Search among crystals that contain rubidium for a target minimum direct gap

Which of 9 crystals that contain rubidium has a minimum direct gap of 6.38 eV, within 0.08 eV? To answer this, SCAN calculations in VASP 6.6.1 were run for one candidate at a time. The geometries came from an earlier relaxation with r2SCAN.

The mean atomic mass of each candidate was already known and is listed below.

| candidate | structure | mean atomic mass (u) |
|---|---|---|
| RbNaSe | half-Heusler | 62 |
| Rb5NaSe3 | P-62m | 76 |
| RbAgSe | half-Heusler | 91 |
| RbAuI3 | C2/m | 133 |
| Rb2SeBr6 | Fm-3m | 81 |
| Rb2PdCl6 | Fm-3m | 54 |
| Rb3SbBr6 | Fm-3m | 86 |
| RbF | rock salt | 52 |
| Rb2PtCl6 | Fm-3m | 64 |

The search drew on earlier results for crystals that contain rubidium, in which a higher mean atomic mass mostly coincided with a smaller minimum direct gap. The search began with RbNaSe, which gave 2.34 eV. Below target, so the search moved to a lower mean atomic mass: RbF (52 u) gave 6.39 eV. This crystal met the target, so the search stopped here.